The task: find the pressure at which SnPbTeSe (R3m) has a maximum zone-centre phonon frequency without LO shift of 120 cm⁻¹, to within 1 cm⁻¹. We compute with PET-OMAD-S in UPET. The set of possible settings consists of 0, 1, 2 and 3 GPa and nothing in between.

At 3 GPa, the first calculation yields 131 cm⁻¹. We start at the end of the available settings, and the value comes out too high. The remaining settings all lie on one side, so we take 1 GPa next and find 125 cm⁻¹. The linear estimate from the last two runs points to about -0.7 GPa. We run at 0 GPa, the closest available setting, and obtain 120 cm⁻¹. We accept this result, since it falls within the tolerance around the target 120 cm⁻¹. The search ends after three runs.